Search among crystals that contain germanium by effective electron mass

Which of 11 crystals that contain germanium has an effective electron mass of 0.575 mₑ, within 0.030 mₑ, is determined by calculating the effective electron mass for one candidate at a time with PBE+D3(BJ) in the unnamed code. Values of minimum direct gap from earlier calculations are available for all candidates. They are given below.

| candidate | structure | minimum direct gap (eV) |
|---|---|---|
| Ga4GeS8 | C2/m | 0.73 |
| SiGeS4 | P-4m2 | 1.73 |
| MgGeO3 | P4mm | 2.43 |
| HfTi2GeO8 | Pmm2 | 2.32 |
| SiGeN2 | P3m1 | 1.46 |
| Ga4GeO8 | C2/m | 2.20 |
| GeSiC2 | P-6m2 | 1.54 |
| GeSnF8 | C2/m | 3.69 |
| LiGeH3O3 | Pna2_1 | 3.97 |
| PbGeO3 | Cmcm | 1.90 |
| GePbF8 | C2/m | 2.34 |

Among crystals that contain germanium, a larger minimum direct gap has mostly gone with a larger effective electron mass in earlier results. The choice of candidate is guided by this. For GePbF8, the first candidate, an effective electron mass of 0.904 mₑ is obtained. As the last value lies above the target, SiGeN2, with a smaller minimum direct gap of 1.46 eV, follows. It yields 0.509 mₑ. The last two results, joined by a straight line, point to a minimum direct gap of about 1.61 eV. The candidate GeSiC2, with 1.54 eV, lies closest and gives 0.398 mₑ. A step away from the target is seen for GeSiC2, against the rule of thumb. The minimum direct gap is thus not all that matters. The search is resumed. As the last value lies below the target, Ga4GeO8, with a larger minimum direct gap of 2.20 eV, follows. It yields 0.257 mₑ. The value obtained for Ga4GeO8 moved in the wrong direction, so the minimum direct gap alone does not decide the outcome. Further candidates are calculated. A larger minimum direct gap is sought because the last value is too low. The candidate HfTi2GeO8 (2.32 eV) is taken and gives 0.557 mₑ. The crystal sought is thereby found, and no further candidates are examined.